This report covers a search for the strain along [100] under uniaxial stress that gives WMoSe4 (P2_1/m) a volume per atom of 20.495 Å³ within 0.020 Å³, based on PBE+D3(BJ) calculations in VASP 6.6.1. Only -2.4, -1.2, 0, +1.2 and +2.4 % are available as settings for the runs.

Starting at 0 %, the result is 20.311 Å³. Status: the value is too low. It is known that stretching a crystal usually gives it more volume. Setting +1.2 % lies on the side this indicates, and its result is 20.423 Å³.

By a linear estimate the target lies at about +2.0 %. The nearest setting, +2.4 %, is run next and gives 20.490 Å³. The search ends here, since the result is close enough to the target. Total: three runs.